Screening crystals that contain indium by band gap

Goal: among 9 crystals that contain indium, one with a band gap of 0.29 eV, within 0.06 eV. Candidates run one by one with PBE in FLEUR. The input structures are LDA relaxed structures.

The candidates, with mean atomic mass as already known:

```
candidate  structure  mean atomic mass (u)
Al3InSb4       P-4m2                  85.4
ScAl2InN4       Pmmm                  33.7
AgInTe2        I-42d                 119.5
Y6InPbC2      P4/mmm                  87.9
Al4GaInN6       P3m1                  31.4
InBiTeO2        I4mm                  96.7
YIn3N4         Pm-3m                  61.2
In3Ir       P4_2/mnm                 134.2
GaIn2P3           Cm                  65.4
```

Among crystals that contain indium, a higher mean atomic mass has mostly gone with a smaller band gap in earlier results. The choice follows this.

Al3InSb4 first: 1.03 eV. To bring the result down, AgInTe2 was tried, having a higher mean atomic mass of 119.5 u. It gives 0.27 eV. This crystal lies within tolerance of the target, and the search is complete.